Finding the shear strain between [001] and [100] that gives KLaTi2O6 (Amm2) a chosen mean nearest-neighbour distance

We seek the shear strain between [001] and [100] at which KLaTi2O6 (Amm2) has a mean nearest-neighbour distance of 2.0541 Å, to within 0.0008 Å. The answer comes from PBE calculations run in VASP 6.6.1. Runs can be carried out at 0, +1.2, +2.4 and +3.6 %, and at no other setting.

The initial run is made at 0 % and gives 2.0664 Å. The opening run, at an outermost setting, returned a value above the target. All remaining candidates lie on one side of it. The search continues with +1.2 %, which gives 2.0616 Å. A linear estimate from the last two results points to about +3.1 %. The closest setting that can be used is +3.6 %. It yields 2.0509 Å. A straight line through the last two runs reaches the target at about +2.9 %. The nearest available setting is +2.4 %, which gives 2.0535 Å. The target of 2.0541 Å is thus met within the tolerance. The search ends after four runs.

For reference, the runs are listed below. The order follows the sequence of the calculations.

<table>
<tr><th>strain (%)</th><th>mean nearest-neighbour distance (Å)</th></tr>
<tr><td>0</td><td>2.0664</td></tr>
<tr><td>1.2</td><td>2.0616</td></tr>
<tr><td>3.6</td><td>2.0509</td></tr>
<tr><td>2.4</td><td>2.0535</td></tr>
</table>